Which of 11 crystals with the antifluorite structure has a Drude plasma energy of 7.2 eV, within 0.1 eV? The Drude plasma energy is calculated with r2SCAN in the unnamed plane-wave code, one candidate at a time.

The following values of Fermi velocity come from earlier calculations on the candidates.

```
candidate  mean Fermi velocity (×10⁵ m/s)
In2Rh                               8.926
Ir2P                               11.198
In2Pd                              12.274
Al2Cu                              11.774
Ga2Pt                              11.343
Al2Pt                              10.416
Ga2Au                              11.576
In2Cd                              13.616
Mg2Sb                               7.852
Ir2N                                5.664
Co2P                                5.654
```

The candidates are crystals with the antifluorite structure. Earlier results for crystals with the antifluorite structure indicate that a higher Fermi velocity mostly comes with a higher Drude plasma energy, and this guides which candidate is tried.

A first calculation for Co2P yields 6.0 eV. The next candidate, In2Rh, has a higher Fermi velocity of 8.926 ×10⁵ m/s and gives 7.3 eV. This crystal is the one sought, and the search ends after two runs.